Among 8 films with (110) faces, we look for one whose ionisation energy is 6.56 eV, to within 0.05 eV. Each candidate is calculated in turn with HSE06+D3(BJ), using VASP 6.6.1. Before these calculations were made, the structures were relaxed with r2SCAN, a different method. For each candidate, the band gap is already known from previous calculations, and the table below gathers them.

\begin{tabular}{lrrr}
\hline
candidate & crystal structure & film & band gap (eV) \\
\hline
Ca2AuN(110) & Cmcm & 10.3 Å & 0.256 \\
RbKIBr(110) & P4/mmm & 10.4 Å & 5.066 \\
BeSnAs2(110) & I-42d & 15.8 Å & 0.960 \\
InAs(110) & zinc blende & 8.6 Å & 1.493 \\
CdGeAs2(110) & I-42d & 8.4 Å & 1.237 \\
LiGe2N3(110) & Cmc2\_1 & 9.6 Å & 3.787 \\
MgO(110) & zinc blende & 11.4 Å & 4.430 \\
CdSnAs2(110) & I-42d & 4.3 Å & 1.694 \\
\hline
\end{tabular}

Among films with (110) faces, a larger band gap has mostly gone together with a higher ionisation energy in earlier results, and the search makes use of this.

First we calculate BeSnAs2(110), which gives 5.28 eV.

This is too low, so the next candidate should have a larger band gap: CdSnAs2(110), with a band gap of 1.694 eV. It gives 5.66 eV.

A linear estimate from the last two results places the target near a band gap of 3.432 eV. The closest candidate left is LiGe2N3(110), with 3.787 eV. It yields 6.48 eV.

Joining the last two results by a straight line, we expect the target at a band gap of about 3.991 eV. Among those left, MgO(110) (4.430 eV) is nearest and gives 6.63 eV.

The search therefore finishes without finding the crystal it was meant to find. From the values obtained and the rule behind the choice of candidates, one expects that crystal to have a band gap in the range from 3.787 eV to 4.430 eV. The candidates still untried all lie outside this range. The closest value seen so far is 6.63 eV, obtained for MgO(110).